## Tuning the minimum direct gap of La2TiO5 (Pnma) through the biaxial strain in the (010) plane

The question was which biaxial strain in the (010) plane brings the minimum direct gap of La2TiO5 (Pnma) to 6.422 eV, give or take 0.004 eV. I answered it with r2SCAN0 runs in VASP. The structures were relaxed with r2SCAN before these calculations. We can only run it at -2, -1, 0, +1 and +2 %.

The first run, at 0 %, gave 6.371 eV. That was below the target, and one run can't show the direction. A second run at −1 % gave 6.394 eV.

A linear estimate from the last two runs puts the target near −2.2 %. I used −2 %, the closest setting available. The result was 6.420 eV. This lies within the tolerance of the target. The search took three runs.